This section reports on a search among 11 crystals of space group P4_2/mmc for one with a longitudinal speed of sound of 5.50 km/s, with a tolerance of 0.10 km/s. Each candidate is calculated in turn with MACE-MPA-0 in MACE. Earlier calculations provide the mean nearest-neighbour distance for every candidate, as set out in the following table.

| candidate | mean nearest-neighbour distance (Å) |
|---|---|
| KSrZrNbO6 | 2.2050 |
| NbNiSi | 2.4691 |
| SrTiSnPbO6 | 2.1574 |
| LaTiAlPbO6 | 2.1001 |
| MnPtBi | 2.7881 |
| MnPtSn | 2.7200 |
| ReW3 | 2.5871 |
| BaSrZrSnO6 | 2.2576 |
| MnPtGe | 2.6163 |
| HfCoNiSi2 | 2.3837 |
| VMn2Al | 2.5062 |

Within crystals of space group P4_2/mmc, earlier results suggest that the longitudinal speed of sound is mostly lower where the mean nearest-neighbour distance is larger. The candidates are chosen with this in mind.

The search started from LaTiAlPbO6, for which the calculated longitudinal speed of sound is 6.63 km/s.

The last result is too high, so a crystal with a larger mean nearest-neighbour distance was taken next: BaSrZrSnO6, with a mean nearest-neighbour distance of 2.2576 Å. It gave 6.49 km/s.

As the value is too high, the search moved to a larger mean nearest-neighbour distance, taking HfCoNiSi2 (2.3837 Å). The outcome was 5.81 km/s.

A linear estimate from the last two results suggests a mean nearest-neighbour distance of roughly 2.4412 Å. The closest remaining candidate is NbNiSi, with 2.4691 Å, whose calculation yielded 5.48 km/s.

This crystal meets the requirement, and the search is accordingly closed.